At which strain along [100] under uniaxial stress does the volume per atom of Al2Ga3As5 (I-4m2) reach 23.14 Å³, within 0.03 Å³? This is determined here through PBEsol calculations in VASP 6.6.1. The runs were restricted to -1.5, 0, +1.5 and +3 %, and no other settings can be evaluated.

The first run, at 0 %, gives 22.79 Å³. At this stage the result is too low. It is known that stretching a crystal usually gives it more volume. The search therefore moves to +3 %, where the value is 23.12 Å³. The value is sufficiently close to the target of 23.14 Å³, and the search is complete after two runs.